# Determination of the pressure required for a given density of MgAg (CsCl type)

We determine the pressure for which the density of MgAg (CsCl type) comes to 7.199 g/cm³, within 0.050 g/cm³, by a sequence of calculations with PBEsol in the unnamed plane-wave code. At settings other than 0, 5, 10 and 15 GPa, no runs could be done.

A first run is made at 0 GPa. It gives 6.197 g/cm³. The current result is too low, and pressure raises the density. This fixes the side on which the next setting is chosen. At 10 GPa the calculation gives 6.901 g/cm³. By a linear estimate based on the last two runs, the target lies at about 14.2 GPa. The next run is therefore at 15 GPa, with the result 7.180 g/cm³. The result therefore agrees with the target of 7.199 g/cm³ within the tolerance, and no further run is needed.